Calculations with VASP 6.6.1 at the PBE level are employed to determine the share of Bi replaced by As at which the density of AlGaBiSb (R3m) equals 4.6 g/cm³ within 0.1 g/cm³. It should be kept in mind that the available settings are limited to 0, 33.3, 66.7 and 100 %.

The first run, at 0 %, gives 5.6 g/cm³. A value that is too high at the very end of the range leaves only the settings on one side to be tried, and the search accordingly moved to 66.7 %, where the result was 5.0 g/cm³.

Moving in the right direction without yet reaching the target, the search proceeds to 100 %, where the result is 4.6 g/cm³. This lies within the tolerance, and the search ended there.